The objective is a volume per atom of 10.08 Å³ for TaNbVN3 (P3m1), to within 0.01 Å³, by adjusting the strain along [1-100] under uniaxial stress. Each run is a PET-OMAD-S calculation in UPET 0.3.1. Only the following settings can be evaluated: -1, 0, +1 and +2 %.

The starting point is 0 %. The result there is 9.96 Å³. At this stage the result is too low. It is known that stretching a crystal usually gives it more volume. The search therefore moves to +1 %, where the value is 10.02 Å³. A linear estimate from the last two runs places the target near +2.0 %. The run is therefore made at +2 %, the closest available setting, and gives 10.08 Å³. This satisfies the tolerance, and the search is concluded.